The search covers 12 crystals of space group P-6m2 that contain sulfur and looks for a formation energy of −0.824 eV/atom, allowing 0.020 eV/atom. Candidates are calculated singly with PBE+D3(BJ), using GPAW.

For all candidates the mean atomic mass is known in advance, as the following table shows.

```
candidate  mean atomic mass (u)
NbV3Se4S4                 57.49
Ga4Se3S                   68.48
VReS4                     60.90
NbMnS4                    46.01
MoSeS                     68.99
ZrReS4                    67.61
VSnTe2S2                  81.50
TiW3Se4S4                 86.96
ReMoSeS3                  76.22
TaMnS4                    60.69
VMnS4                     39.02
WSnSe2S2                  87.44
```

Since, among crystals of space group P-6m2 that contain sulfur, the formation energy has mostly been higher where the mean atomic mass is higher, the workflow takes this into account when choosing the next candidate.

For NbMnS4, the first crystal calculated, the formation energy is −0.864 eV/atom. This is too low, so the next candidate should have a higher mean atomic mass. The choice is NbV3Se4S4, whose mean atomic mass is 57.49 u, and it gives −0.891 eV/atom. For NbV3Se4S4 the value moved away from the target, which the rule of thumb did not predict. The mean atomic mass therefore does not decide the outcome alone, and the search continues. Since the result lies below the target, a crystal with a higher mean atomic mass is taken next: TaMnS4, at 60.69 u, which gives −0.861 eV/atom. Following a straight line through the previous two results, the target should lie at a mean atomic mass near 64.64 u. Of the crystals not yet calculated, ZrReS4 (67.61 u) is closest, giving −0.919 eV/atom. Against the rule of thumb, the result for ZrReS4 lies further from the target than before, so the mean atomic mass does not account for everything. The search proceeds. Since the result lies below the target, a crystal with a higher mean atomic mass is taken next: ReMoSeS3, at 76.22 u, which gives −0.644 eV/atom. The linear estimate from the last two results is a mean atomic mass of about 70.58 u. Among those left, MoSeS lies closest (68.99 u) and gives −0.841 eV/atom. MoSeS meets the target of −0.824 eV/atom with −0.841 eV/atom, after six runs.